A crystal with a chosen band gap from among crystals that contain tantalum

We search 13 crystals that contain tantalum for one with a band gap of 4.19 eV (to within 0.20 eV), calculating candidates one by one with SCAN in GPAW. All structures had been relaxed with PBEsol before these calculations. Each candidate's mean atomic mass is already available, as shown below.

```
candidate           mean atomic mass (u)
LiTaO3 (R3c)                          47
TaC (rock salt)                       96
TaVIn2O8 (Amm2)                       49
NaLiTa2O6 (R3)                        49
TaWMo (I4mm)                         154
LaTaO4 (P-4m2)                        64
TaMo4 (R-3m)                         113
LiTa2CuO6 (R32)                       53
LuTaO4 (P-4m2)                        70
TaAs (wurtzite)                      128
TaAl2Ir (I-4m2)                      107
TaZn2BAs4 (I-4)                       78
TaAs (zinc blende)                   128
```

In earlier results for crystals that contain tantalum, candidates with a higher mean atomic mass were mostly those with a smaller band gap. This informs which one we try next.

The first candidate is TaAl2Ir, with a band gap of 0.00 eV. The value is too low, and LiTaO3, having a lower mean atomic mass of 47 u, is therefore examined. It gives 4.20 eV. This is the crystal we were after, which completes the search.